### Screening of chlorine-doped crystals by substitution energy

A crystal with a substitution energy of 3.622 eV (tolerance 0.100 eV) is sought among 14 chlorine-doped crystals. Each candidate is calculated in turn, using MACE-MPA-0 in MACE. The distance to the site's neighbours of each candidate, taken from earlier calculations, is listed below.

```
candidate,crystal structure,defect,mean distance to neighbours (Å)
Sr3AlO,Pm-3m,"Cl-doped, cell of 40 atoms",2.8327
Mg2ZnCdO4,P4/mmm,"Cl-doped, cell of 32 atoms",2.4590
CdGeP2,I-42d,"Cl-doped, cell of 32 atoms",2.7931
Cd3TeSeS,P3m1,"Cl-doped, cell of 36 atoms",2.9475
NbN,NiAs type,"Cl-doped, cell of 36 atoms",2.4328
AlCuSe2,I-42d,"Cl-doped, cell of 32 atoms",2.8361
NaTlO2,R-3m,"Cl-doped, cell of 28 atoms",2.7004
InAs,zinc blende,"Cl-doped, cell of 32 atoms",2.8928
Cu3BiS3,P2_12_12_1,"Cl-doped, cell of 28 atoms",2.8159
ZrSiS,P4/nmm,"Cl-doped, cell of 24 atoms",2.7380
SrLi4Se2Br2,P4/mmm,"Cl-doped, cell of 36 atoms",2.5304
Mg3TeSeS,Imm2,"Cl-doped, cell of 30 atoms",2.8461
Zr2HfTiO8,Pm,"Cl-doped, cell of 24 atoms",2.5663
Cd2HgS3,Imm2,"Cl-doped, cell of 30 atoms",2.8544
```

In earlier results for chlorine-doped crystals, the substitution energy is mostly lower where the distance to the site's neighbours is larger. This was taken as a guide for the search among chlorine-doped crystals. The first candidate is Cl-doped ZrSiS. Its substitution energy comes out as 0.946 eV. Below target, hence a candidate with a smaller distance to the site's neighbours: Cl-doped Mg2ZnCdO4 (distance to the site's neighbours 2.4590 Å) gives 3.599 eV. This matches the target within the tolerance, and the search ends with this crystal.